### Adjusting the number of layers to obtain the required band gap in PtS2 (CdI2 type)

Using GPAW with LDA, a series of runs is made to locate the number of layers at which the band gap of PtS2 (CdI2 type) matches 0.46 eV to within 0.06 eV. Structural relaxation was carried out separately, with PBE+D3(BJ), before the present calculations were run. The set of permitted settings is limited to 1, 2, 3 and 4 layers, and any run must use one of these.

Run one is made at 1 layer and gives 1.71 eV. Next is 3 layers, which gives 0.46 eV. It was chosen because the first run, at an extreme of the range, gave a value above the target, so only one side of the range was left to search. This is within tolerance of the target, so the search ends here.